Among 11 crystals of four elements, we look for one with a formation energy of -0.2300 eV/atom, within 0.0500 eV/atom. Each candidate is calculated in turn with PBEsol in VASP. The candidates and their mean nearest-neighbour distances, as found in earlier calculations, are these:

```
candidate           mean nearest-neighbour distance (Å)
GaInCu2Se4 (I-4)                                   2.42
ZrTi2NbSi4 (Pmmm)                                  2.61
Ba2CuAgO3 (Cm)                                     2.05
ZrHf2WN4 (P2/m)                                    2.21
Mg2AlAgS4 (I-42m)                                  2.34
Zn2Hg2SeS3 (P3m1)                                  2.41
KScCo2O6 (P4/mmm)                                  1.97
Zn4Cu2AuRh (Pmmm)                                  2.59
Y3Al3Ga2N8 (Pm)                                    1.96
Ga2In2Sb3As (Amm2)                                 2.62
Cu2GeSnO6 (R3)                                     1.95
```

Among crystals of four elements, a larger mean nearest-neighbour distance has mostly gone with a higher formation energy in earlier results, and the search uses this.

For Mg2AlAgS4, calculated first, the result is -1.0954 eV/atom.

Too low. The next candidate should have a larger mean nearest-neighbour distance, so we take Ga2In2Sb3As (2.62 Å). Its result is -0.0961 eV/atom.

Based on a straight line through the last two values, the target lies at a mean nearest-neighbour distance of approximately 2.58 Å. The closest candidate not yet calculated is Zn4Cu2AuRh, at 2.59 Å, and its result is -0.2118 eV/atom.

This result lies within the tolerance, which identifies the crystal being searched for.